The aim is to find the pressure at which Si (diamond) attains a lattice thermal conductivity at 300 K of 120.1 W/(m K) (tolerance 0.4 W/(m K)). Calculations with PBEsol in VASP 6.6.1 are used to answer this. Only the settings 0, 1.5, 3, 4.5 and 6 GPa are accessible to the calculations.

The run at 1.5 GPa returns 127.7 W/(m K). A second run is needed to find the direction, the first value being too high. It is made at 0 GPa and gives 127.9 W/(m K). The change moved away from the target. The next run is therefore made on the opposite side, at 3 GPa, and yields 126.4 W/(m K).

Moving further in the same direction, the next run is made at 4.5 GPa, with the result 124.0 W/(m K). From the last two runs, a linear estimate puts the target at approximately 6.9 GPa. The nearest setting that can be used is 6 GPa, which gives 120.0 W/(m K). The target is thereby reached within the tolerance, which ends the search after a total of five runs.